The question is which biaxial strain in the (100) plane brings the volume per atom of Ti2Mo2CN (Imm2) to 12.143 Å³, with a tolerance of 0.040 Å³. It is answered with PBEsol calculations in VASP. Results can be obtained for -4.5, -3, -1.5 and 0 %, and for no setting in between or beyond.

The first run, at 0 %, gives 12.354 Å³.

So far the result is too high. It is known that stretching a crystal usually gives it more volume. This points to −3 % as the next setting, and it gives 11.901 Å³.

The last two runs define a straight line that meets the target at about −1.4 %. Running at the nearest available setting, −1.5 %, gives 12.128 Å³.

This meets the target within the tolerance. The search ends after three runs.